At which biaxial strain in the (10-10) plane does the minimum direct gap of BaAlSiH (P3m1) come to 1.378 eV, within 0.009 eV? I used r2SCAN+D3(BJ) calculations in GPAW to find out. Before the calculations, the crystal structures had been relaxed with PBEsol. Only the settings 0, +1, +2 and +3 % are open to calculation here.

At 0 %, the first run gives 1.431 eV. At the extreme setting used first, the result was too high. I therefore turned to the remaining side and ran +2 %, which gives 1.312 eV.

Drawing a straight line through the last two points puts the target at about +0.9 %. At +1 %, the closest available setting, the result is 1.374 eV. The result meets the target of 1.378 eV within the tolerance, so the search ends after three runs.